Using VASP and optB88-vdW, we sought the biaxial strain in the (111) plane at which the density of Sn (diamond) comes to 5.25 g/cm³, with a tolerance of 0.01 g/cm³. The possible settings are -1, 0, +1 and +2 %, and no others.

A first calculation at 0 % yields 5.39 g/cm³. The current value is too high. Stretching a crystal usually lowers its density, so +2 % is the next choice, and it gives 5.24 g/cm³. That is within tolerance, so no further run is needed. The search took two runs. Interpolation between the runs gives about +1.87 % for exactly 5.25 g/cm³.